Using PBE in VASP 6.6.1, we will search for the strain along [0001] under uniaxial stress at which the volume per atom of WO3 (P6/mmm) comes to 15.27 Å³, allowing a deviation of 0.01 Å³. You cannot pick any value you like here. Runs are possible at -1.5, -1, -0.5 and 0 %, and at no other settings.

At 0 %, the first run comes out at 15.40 Å³. So far the value is too high. Since stretching a crystal usually gives it more volume, the next setting should lie on the side this points to, so we try -0.5 %. It gives 15.33 Å³. Next, we draw a straight line through the last two points. It meets the target near -0.93 %, so we run at -1 %, the closest setting, and get 15.26 Å³. That is within the tolerance of the target, so the search is finished.